Out of 13 point defects in crystals that contain oxygen, which one comes to a substitution energy of 4.7 eV, within 0.3 eV? We check the candidates one after another with MACE-MPA-0 in MACE.

Earlier calculations already give the change in volume per atom of each candidate, as listed below.

| candidate | crystal structure | defect | change in volume (%) |
|---|---|---|---|
| AlAgO2 | Pna2_1 | P-doped, cell of 32 atoms | 3.42 |
| LaAl2BiO6 | R32 | Ti-doped, cell of 40 atoms | -1.24 |
| TaNbAl2N4O2 | P1 | Si-doped, cell of 30 atoms | 3.17 |
| TiIrO4 | Cmmm | Cl-doped, cell of 24 atoms | 3.12 |
| ZnCdSn2O6 | R3 | Al-doped, cell of 40 atoms | -1.65 |
| Ag5Pb2O6 | P-31m | N-doped, cell of 26 atoms | -0.51 |
| SrSnO3 | Imma | In-doped, cell of 30 atoms | 1.71 |
| Li2Al3AgO6 | C2/m | Ga-doped, cell of 36 atoms | 0.91 |
| La2O3 | P-3m1 | Si-doped, cell of 30 atoms | 4.56 |
| Ca2SnO4 | Pbam | As-doped, cell of 28 atoms | 6.47 |
| AlGaAg2O4 | P-3m1 | Ge-doped, cell of 32 atoms | -0.26 |
| Zn2SiSnO6 | P2_1/c | Ge-doped, cell of 40 atoms | 1.50 |
| BeTeO4 | I-4 | Au-doped, cell of 30 atoms | 8.51 |

For point defects in crystals that contain oxygen, earlier results show that change in volume per atom and substitution energy tend to rise together: a larger change in volume per atom mostly means a higher substitution energy. We use this to pick the next candidate. The search begins with Ge-doped Zn2SiSnO6, giving 2.8 eV. Since the value falls short, we look for a larger change in volume per atom and choose Si-doped TaNbAl2N4O2, with 3.17 %. Its result is 4.6 eV. With this result, the search is over: this is the crystal we wanted, found after two runs.